Screening crystals with the rock-salt structure for a wanted density

Which of 10 crystals with the rock-salt structure has a density of 4.88 g/cm³, within 0.10 g/cm³? To answer this, candidates are calculated one after another with rVV10 in the unnamed plane-wave code.

The mean atomic mass is already known for each candidate and is listed in the table below.

<table>
<tr><th>candidate</th><th>mean atomic mass (u)</th></tr>
<tr><td>PbS</td><td>120</td></tr>
<tr><td>MgO</td><td>20</td></tr>
<tr><td>GeS</td><td>52</td></tr>
<tr><td>NiO</td><td>37</td></tr>
<tr><td>BN</td><td>12</td></tr>
<tr><td>TiN</td><td>31</td></tr>
<tr><td>SnTe</td><td>123</td></tr>
<tr><td>SnS</td><td>75</td></tr>
<tr><td>PbSe</td><td>143</td></tr>
<tr><td>GeTe</td><td>100</td></tr>
</table>

The next candidate was chosen using a trend from earlier results for crystals with the rock-salt structure: a higher mean atomic mass mostly goes with a higher density. For the first candidate, MgO, the result is 3.48 g/cm³. Because this is too low, we move to a higher mean atomic mass and calculate SnS, whose mean atomic mass is 75 u. This gives 4.90 g/cm³. This crystal meets the target within the tolerance, which ended the search after two runs.